We want the biaxial strain in the (0001) plane at which the in-plane stress of In3Te2S (P-3m1) comes to 0.512 GPa, give or take 0.100 GPa, and we are finding it with r2SCAN in VASP 6.6.1. Only -1.5, -0.75, +0.75 and +1.5 % are open to us as settings for the runs.

First up is the run at -1.5 %, which gives -1.053 GPa. Our current value is too low, and more stretching needs more tensile stress. That tells us which side to search, so the next setting was -0.75 %, giving -0.508 GPa. From the last two points, a straight line hits the target at roughly +0.65 %. The closest setting on offer is +0.75 %, with a result of 0.507 GPa. We are now within the tolerance of the target, so no further runs are needed. In total the search took three runs.